Among 13 crystals that contain sulfur, one with an elastic constant C11 of 100.62 GPa ± 2.00 GPa is sought. Each candidate is calculated in turn, using SevenNet-0 in SevenNet.

The volume per atom of each candidate is known from earlier calculations:

```
candidate,volume per atom (Å³)
Ni3SnPbS2 (R-3m),17.4
NaNiCuS2 (P3m1),16.8
Mg4Se3S (P-43m),26.0
Ti3Pb2S2 (R-3m),20.5
KVS2 (R3m),20.8
Zn2SeS (P-4m2),21.9
Zn3CdHgS5 (R3m),22.7
ZnCd2HgS4 (P3m1),24.9
NaGdSeS (R3m),25.1
ZnBeS2 (I-42d),17.1
AlGa3Cd4As4S4 (R3m),24.7
CaGeS2 (R-3m),21.8
ScGaAu2S4 (P-3m1),22.5
```

Earlier results for crystals that contain sulfur show that those with a larger volume per atom mostly have a lower elastic constant C11. This guides the choice of candidates. First candidate: ZnCd2HgS4. Its elastic constant C11 is 75.02 GPa. That is too low. Next comes a crystal with a smaller volume per atom: Ti3Pb2S2, at 20.5 Å³. It gives 101.09 GPa. This crystal matches the target of 100.62 GPa. The search ends after two runs.